The question here is at which strain along [100] under uniaxial stress the mean nearest-neighbour distance of Si2GeN4 (Pm) reaches 1.751 Å, within 0.001 Å. Calculations with PBEsol in VASP 6.6.1 are used to answer it. Only the settings -3, -1.5, 0, +1.5 and +3 % can be used for the calculations.

The search begins at 0 %. The result is 1.754 Å. With the result too high, the choice of the next setting follows from the fact that stretching a crystal usually moves its atoms apart. Running -3 % gives 1.748 Å. From the last two runs, a linear estimate places the target near -1.5 %. The run at -1.5 %, the nearest available setting, gives 1.751 Å. That result is close enough to 1.751 Å, and the search stops.